**Screening of crystals that contain sulfur by band gap**

Goal: find among 13 crystals that contain sulfur one with a band gap of 1.6 eV within 0.1 eV. Candidates are calculated one after another using SCAN in VASP 6.6.1. Before these calculations, the geometries were relaxed with LDA.

The table lists the mean atomic mass of all candidates, known beforehand.

| candidate | mean atomic mass (u) |
|---|---|
| HgPbSeS (R3m) | 129.71 |
| LiFeS2 (P-3m1) | 31.73 |
| Zr2HfS6 (P-3m1) | 61.48 |
| Ga2S3 (Imm2) | 47.13 |
| Hg4SeS3 (P3m1) | 122.19 |
| CdHgSeS (P3m1) | 106.01 |
| YCuS2O8 (Amm2) | 28.71 |
| Nb2S5 (I4/mmm) | 49.44 |
| AlGa2InS6 (R3) | 47.36 |
| LiYS2O8 (Amm2) | 24.00 |
| Hg4Te2SeS (Pm) | 146.07 |
| HfPbSO2 (P4/mmm) | 89.95 |
| MnCdSb2S2 (Pm) | 79.16 |

For crystals that contain sulfur, earlier results link mean atomic mass and band gap. A higher mean atomic mass mostly means a smaller band gap. The next candidate is chosen on that basis.

1. First: Nb2S5. Result: 0.0 eV.
2. The value is too low, so the search moves to a lower mean atomic mass. LiYS2O8 has 24.00 u, and its result is 5.7 eV.
3. Drawing a straight line through the last two results gives a mean atomic mass of about 42.30 u. Ga2S3, at 47.13 u, is the nearest candidate left. Its result is 1.9 eV.
4. Linear estimate: mean atomic mass about 48.96 u. Closest left: AlGa2InS6, at 47.36 u. Value: 1.6 eV.

This crystal fits. The search is complete after four runs.